## Finding the biaxial strain in its plane that gives MoTeSe (single layer) a chosen film height

For MoTeSe (single layer), the task is to locate the biaxial strain in its plane that gives a film height of 3.661 Å, with a tolerance of 0.007 Å. The runs are done with PBE in CP2K. Runs exist for 0, +1.2, +2.4 and +3.6 % and for no other settings, so the question has to be answered on this grid.

The search begins at +2.4 %, where the value is 3.606 Å. The result is too low, but from one point we cannot yet see the direction. A second run at +1.2 % gives 3.640 Å. A straight line through the last two runs reaches the target at about +0.5 %. The nearest setting available is 0 %, which gives 3.676 Å. No setting meets the tolerance. The target of 3.661 Å falls between the results for the neighbouring settings 0 % and +1.2 %, and there is no setting between these two to try. Of the two, 0 % comes closer, giving 3.676 Å. Interpolating linearly, we would expect the target near +0.5 %.